### The formation energy across crystals that contain cadmium: a search for a set value

Among 8 crystals that contain cadmium, one with a formation energy of -0.5941 eV/atom to within 0.0400 eV/atom is sought. Candidates are calculated one after another, using PBEsol in VASP 6.6.1. The candidates and their volume per atom, known from earlier calculations, are as follows.

| candidate | structure | volume per atom (Å³) |
|---|---|---|
| Zn3CdHg2Te6 | Cm | 31.1 |
| SrCd2O3 | Cmmm | 16.1 |
| CaCdCu4Sn2S8 | P-42m | 21.2 |
| MgCdAsCl | P3m1 | 27.6 |
| In2CdSnO6 | P-6m2 | 13.8 |
| ErYCdHg | F-43m | 24.9 |
| CdCoO3 | cubic perovskite | 10.2 |
| CdAu2SnTe4 | I-42m | 32.5 |

Among crystals that contain cadmium, a larger volume per atom has in earlier results mostly gone with a higher formation energy, and the choice is made accordingly.

The first calculation, for In2CdSnO6, gives -1.3704 eV/atom. As the result lies below the target, MgCdAsCl is chosen next for its larger volume per atom of 27.6 Å³. It yields -0.5339 eV/atom. Joining the two latest results by a straight line gives a volume per atom of roughly 26.6 Å³ for the target. Among those left, ErYCdHg, with 24.9 Å³, lies nearest. Its result is -0.5315 eV/atom. The value for ErYCdHg runs counter to the rule of thumb and moves away from the target. Factors other than the volume per atom evidently contribute, and further candidates are examined. Since the value exceeds the target, the search moves to a smaller volume per atom and takes CaCdCu4Sn2S8 (21.2 Å³). Its result is -0.5849 eV/atom. CaCdCu4Sn2S8 meets the target with -0.5849 eV/atom, after four runs.